At which biaxial strain in the (100) plane does the density of K4AgAuBi2 (C2/m) reach 5.095 g/cm³, within 0.006 g/cm³? This question is answered by calculations with SevenNet-0 in SevenNet. Runs are available at -1, -0.5, 0, +0.5 and +1 % and at no other settings.

Starting at 0 %, the value comes out as 5.065 g/cm³.

It is known that stretching a crystal usually lowers its density. With the present value too low, the search therefore continues with -1 %, and the result is 5.128 g/cm³.

From the last two runs, a linear estimate gives about -0.48 %. The next run is made at -0.5 %, the setting closest to it, with the result 5.096 g/cm³.

This agrees with the target of 5.095 g/cm³ within the tolerance, which concludes the search after three runs.

The table below lists all runs described above, in the order in which they were carried out.

```
strain (%)  density (g/cm³)
0                     5.065
-1                    5.128
-0.5                  5.096
```